The task is to find the biaxial strain in the (010) plane at which Ti3CN2 (Immm) has a volume per atom of 9.11 Å³, to within 0.04 Å³. The calculations use PBEsol in VASP 6.6.1. Only -2.4, -1.2, 0, +1.2 and +2.4 % can be chosen as settings for a run.

Our first calculation is at 0 %. It gives 9.49 Å³.

At this point the value is too high. Recall that stretching a crystal usually gives it more volume. Following this, we move to -2.4 %, which gives 9.13 Å³.

With this, we are within the tolerance of the target, and no further runs are needed.